At what biaxial strain in the (110) plane does ZrO2 (P4_2/nmc) reach a volume per atom of 11.48 Å³, within 0.02 Å³? I worked it out with PBEsol calculations in CP2K. I can only run the calculations at -0.75, 0, +0.75 and +1.5 %, so the answer has to come from one of those settings.

My first run was at 0 %, which gives 11.20 Å³. At this point the value is too low. Since stretching a crystal usually gives it more volume, I moved to +0.75 %, which gave 11.35 Å³. From a linear estimate on the last two runs, the target should be at about +1.40 %. I went with +1.5 %, the nearest option, and it gives 11.48 Å³. This is close enough to 11.48 Å³, so no further runs were needed.